Among 10 crystals that contain oxygen, we want the one whose band gap lies within 0.080 eV of 5.437 eV. We calculate the band gap for one candidate at a time with PBE0@PBE, using GPAW. Keep in mind that the geometries come from an earlier relaxation with PBEsol.

For each candidate the mean atomic mass is known in advance. The values are as follows.

| candidate | structure | mean atomic mass (u) |
|---|---|---|
| MgZnAl3GaO8 | R3m | 26.3 |
| SrHf2PbO6 | Fm-3m | 74.8 |
| LaLuAl2O6 | Fm-3m | 46.4 |
| Pb2OF2 | P4_2/nmc | 93.7 |
| LiBiO3 | R3c | 52.8 |
| RbNbO3 | Amm2 | 45.3 |
| Na2TaNbO6 | Fm-3m | 41.6 |
| SnO2 | Pbcn | 50.2 |
| YAlO3 | cubic perovskite | 32.8 |
| GaInO3 | R3c | 46.5 |

Earlier results for crystals that contain oxygen show that those with a higher mean atomic mass mostly have a smaller band gap. We use this to guide the choice of the next candidate. The first candidate is Pb2OF2, and its band gap comes out at 4.514 eV. The result falls short, so we pick SrHf2PbO6, with a lower mean atomic mass of 74.8 u. Its result is 5.341 eV. To bring the value up toward the target, we try a lower mean atomic mass. LiBiO3, at 52.8 u, gives 2.435 eV. With LiBiO3, the value moved further from the target, which the rule of thumb did not predict. Mean atomic mass alone is not enough, so we keep searching. Since the value is too low, the next choice is MgZnAl3GaO8, whose mean atomic mass of 26.3 u is lower. It yields 6.554 eV. According to a straight line through the two most recent results, the target corresponds to a mean atomic mass of about 33.5 u. The candidate closest to this value is YAlO3, with 32.8 u, and it produces 5.415 eV. That meets the requirement, and this crystal is the one the search was after. The search took five runs.